Biaxial strain in the (100) plane as a means of setting the density of Si5GeSn2 (Pm)

The aim is to find the biaxial strain in the (100) plane at which Si5GeSn2 (Pm) has a density of 3.85 g/cm³, to within 0.02 g/cm³. Calculations were carried out with PBEsol in SIESTA. The available settings are limited to 0, +1.5, +3 and +4.5 %.

At 0 %, the initial calculation yields 3.89 g/cm³.

The result up to this point is too high. Given that stretching a crystal usually lowers its density, the setting +3 % is taken next, and it gives 3.72 g/cm³.

As 0 % and +3 % enclose the target, the search continues at +1.5 %, where the value is 3.80 g/cm³.

Between the adjacent settings 0 % and +1.5 %, the results bracket the target of 3.85 g/cm³, yet both lie outside the tolerance. The best available choice is therefore 0 %, which gives 3.89 g/cm³. By linear interpolation, the target corresponds to about +0.7 %.

The following table gives all runs described above, in the order in which they were made.

\begin{tabular}{lr}
\hline
strain (\%) & density (g/cm³) \\
\hline
0 & 3.89 \\
3 & 3.72 \\
1.5 & 3.80 \\
\hline
\end{tabular}